Search among crystals that contain tellurium for a target density

This memo sets out a search among 9 crystals that contain tellurium for a density of 8.2 g/cm³ within 0.1 g/cm³, calculating one candidate at a time with revPBE+D4 in VASP. The candidates and their known mean atomic masses are listed below.

| candidate | mean atomic mass (u) |
|---|---|
| TiTe2 (CdI2 type) | 101.0 |
| PbTe (rock salt) | 167.4 |
| Ge2Sb2Te5 (P-3m1) | 114.1 |
| MoTe2 (P6_3/mmc) | 117.0 |
| BeTe (zinc blende) | 68.3 |
| CdTe (zinc blende) | 120.0 |
| HgTe (rock salt) | 164.1 |
| PbTe (CsCl type) | 167.4 |
| SnTe (rock salt) | 123.2 |

Past results for crystals that contain tellurium suggest that a higher mean atomic mass mostly means a higher density, and this is used to guide the search.

Starting with CdTe, the density comes out at 5.8 g/cm³.

The value falls short of the target. We therefore moved to PbTe (rock salt), whose mean atomic mass is higher at 167.4 u, and obtained 8.2 g/cm³.

This crystal fits the target, and the search stops here.